Lattice parameter c of Cd3Hg2Te4Se (I-4m2) as a function of share of Hg replaced by Zn

To find the share of Hg replaced by Zn that gives Cd3Hg2Te4Se (I-4m2) a lattice parameter c of 32.19 Å (within 0.03 Å), we ran a series of r2SCAN calculations in VASP. Keep in mind that the calculations are available at 0, 25, 50, 75 and 100 % and at no other settings.

Run 1 is at 100 % and yields 31.63 Å.

We began at the edge of the range of settings, and the value fell short. The search can only continue on the remaining side, and the next candidate is 50 %, giving 31.81 Å.

The direction was right, but the step was too short. The next run, further on at 25 %, gives 32.03 Å.

A straight line through the last two runs reaches the target at about 7 %. The nearest available setting is 0 %, which gives 32.21 Å.

That meets the target within the tolerance, which ends the search after four runs.

The runs described above are listed here in the order in which they were carried out.

```
share replaced (%)  c (Å)
100                 31.63
50                  31.81
25                  32.03
0                   32.21
```